## Selecting from crystals of three elements by minimum direct gap

Among 12 crystals of three elements, the aim is a minimum direct gap of 1.44 eV within 0.04 eV. Candidates are calculated one after another with rVV10 in VASP.

For each candidate, earlier calculations provide the volume per atom:

| candidate | structure | volume per atom (Å³) |
|---|---|---|
| Bi2TeSe2 | R-3m | 32.1 |
| PbTiO3 | cubic perovskite | 12.6 |
| Sc2SnTe4 | R-3m | 31.9 |
| H8C14N | C2/c | 9.8 |
| GeSnO4 | P-3m1 | 12.6 |
| ZnPbTe2 | P3m1 | 37.6 |
| TaNbN2 | Imm2 | 11.2 |
| Ge7SnTe8 | Cm | 30.0 |
| TiSi2O6 | C2 | 14.2 |
| Sc4GeTe7 | P-3m1 | 30.5 |
| ZrSn3S8 | P-3m1 | 23.4 |
| CuBSe2 | I-42d | 17.7 |

In earlier results for crystals of three elements, those with a larger volume per atom were mostly the ones with a smaller minimum direct gap. This is used to pick the next candidate.

A first calculation, for PbTiO3, yields a minimum direct gap of 1.62 eV.

This is too high, so a crystal with a larger volume per atom comes next: TiSi2O6, whose volume per atom is 14.2 Å³. It gives 4.26 eV.

The result for TiSi2O6 moved away from the target, against the rule of thumb, so the volume per atom is not all that counts. The search continues. For ZnPbTe2, chosen for its larger volume per atom of 37.6 Å³ after a result that was too high, the calculation gives 1.19 eV.

With the value below the target, Bi2TeSe2 is tried next for its smaller volume per atom of 32.1 Å³. The result is 0.45 eV.

Contrary to the rule of thumb, the result for Bi2TeSe2 is further from the target. The volume per atom alone does not settle the matter, and the search proceeds. Since the result is too low, the next candidate has a smaller volume per atom. ZrSn3S8, with 23.4 Å³, gives 1.37 eV.

Since the result is too low, the next candidate has a smaller volume per atom. CuBSe2, with 17.7 Å³, gives 1.45 eV.

This is the crystal that was looked for, and the search ends here.